# Films that contain mercury: selection by ionisation energy

Search across 10 films that contain mercury. Target ionisation energy: 5.700 eV ± 0.040 eV. Each candidate is run with r2SCAN in VASP 6.6.1.

Earlier calculations supply mean nearest-neighbour distance for all candidates, listed below.

```
candidate       crystal structure    film  mean nearest-neighbour distance (Å)
MgHgSe2(11-20)                R3m   4.3 Å                               2.5260
K4HgP2(11-20)                R-3m   8.4 Å                               2.8443
Cd4HgS5(11-20)                R3m   8.3 Å                               2.4863
ZnBeHgTe3(010)                 Cm   6.4 Å                               2.5147
Cd5HgS6(010)                   Cm  18.9 Å                               2.5178
ZnHgSe2(11-20)               P3m1   6.2 Å                               2.4618
Hg2TeSe(11-20)                R3m   6.9 Å                               2.6798
HgTe(10-10)              wurtzite   8.0 Å                               2.7744
HgS(110)              zinc blende  22.9 Å                               2.5277
Hg3Te2Se(100)               I-4m2   4.5 Å                               2.6907
```

The choice follows a trend seen before in films that contain mercury. A larger mean nearest-neighbour distance there mostly means a lower ionisation energy.

Starting point Hg2TeSe(11-20), result 5.283 eV.

The result is below target, so HgS(110), with a smaller mean nearest-neighbour distance of 2.5277 Å, is next. It gives 5.725 eV.

This crystal meets the target within tolerance. The search stops here.